For Cd4Hg2Se5S (Cm), the share of Hg replaced by Zn giving a lattice parameter b of 8.3540 Å, within 0.0100 Å, is located through PBE calculations in the unnamed plane-wave code. Calculations can be set up at 0, 25, 50, 75 and 100 % and at no other settings.

Run 1 is at 50 %: 8.2410 Å. This is too low, and one run does not show which direction raises it. A second run at 25 % gives 8.3029 Å. From a straight line through the last two points, the target lies near 4 %. At 0 %, the nearest setting, the result is 8.3560 Å. The result lies within the tolerance, and no further runs are needed.